Finding the pressure that gives CeO2 (fluorite) the required volume per atom

The question is at which pressure the volume per atom of CeO2 (fluorite) reaches 12.57 Å³, within 0.03 Å³. We answer it with PBEsol calculations in GPAW. Only the settings 0, 2.5, 5 and 10 GPa can be used here, so any value in between has to be judged from these runs.

We start at 0 GPa. This gives 13.16 Å³. The current value is too high, and pressure lowers the volume per atom. This points to 5 GPa as the next setting. The run gives 12.84 Å³. The last two runs suggest, by a straight line, a setting of about 9.2 GPa. At 10 GPa, the closest available, the result is 12.55 Å³. This falls inside the tolerance, so no further runs are needed. In total the search took three runs.